Tuning the mean nearest-neighbour distance of AlN (wurtzite) by thickness of a film with (10-10) faces

This protocol describes a search for the thickness of a film with (10-10) faces at which the mean nearest-neighbour distance of AlN (wurtzite) equals 1.8683 Å within 0.0030 Å. All runs use MACE-MPA-0 in MACE. The runs can only be carried out at the following settings: 5.4, 8.1, 10.8 and 13.5 Å.

At 8.1 Å, the first calculation gives 1.8410 Å.

The value is below the target. A single run does not show the direction, so we try 13.5 Å next and obtain 1.8669 Å.

This lies within the tolerance around the target of 1.8683 Å, so the search ends after two runs.